## Target density of AlNi (CsCl type): scan in share of Al replaced by Mn

At which share of Al replaced by Mn does AlNi (CsCl type) reach a density of 6.56 g/cm³, within 0.10 g/cm³? This is determined by calculations with PBEsol in the unnamed code. The permitted settings are 0, 25, 50, 75 and 100 %. No other values can be requested.

At 100 %, the first calculation yields 7.99 g/cm³. Result of the first run, at an extreme setting: too high. Settings on one side are therefore excluded, and 75 % is run next. It gives 7.52 g/cm³. Fitting a straight line to the last two results puts the target near 24 %. The run at 25 %, the closest available setting, gives 6.59 g/cm³. This value meets the target within the tolerance, and the search is finished after three runs.

Each run is given below, in the sequence in which it was carried out.

```
share replaced (%)  density (g/cm³)
100                            7.99
75                             7.52
25                             6.59
```